**The biaxial strain in the (0001) plane that gives GaAlN2 (R3m) a chosen density**

For GaAlN2 (R3m), the density depends on biaxial strain in the (0001) plane. The aim is a value of 4.522 g/cm³, within 0.010 g/cm³. The calculations are done with PET-MAD-S 1.6 in UPET. The settings at which a calculation may be performed are restricted to 0, +1, +2 and +3 %.

The first result is 4.668 g/cm³. It comes from the run at +1 %. So far the result was too high. It is known that stretching a crystal usually lowers its density. That pointed to +3 % as the next setting. The run gave 4.521 g/cm³.

This is within the tolerance. The search ends here. Exactly 4.522 g/cm³ lies at about +2.99 %. This follows from interpolating between the runs.